# Finding the biaxial strain in the (001) plane that gives HfTiSi4 (Amm2) the wanted mean nearest-neighbour distance

This page tracks a search: what biaxial strain in the (001) plane brings the mean nearest-neighbour distance of HfTiSi4 (Amm2) to 2.521 Å, to within 0.006 Å? The calculations use PW91 in SIESTA. We pick the answer from -3, -1.5, 0, +1.5 and +3 %, because those are the only settings we can run.

Starting at +3 %, we obtain 2.607 Å. So far the result is too high. We know that stretching a crystal usually moves its atoms apart, so the next run uses 0 % and gives 2.548 Å. From the last two runs, a linear estimate gives about −1.4 %. The nearest setting we can use is −1.5 %, and it gives 2.519 Å. That hits the target. The search ends at −1.5 % with 2.519 Å, after three runs.

Here are all of these runs in one table, in the order we ran them.

| strain (%) | mean nearest-neighbour distance (Å) |
|---|---|
| 3 | 2.607 |
| 0 | 2.548 |
| −1.5 | 2.519 |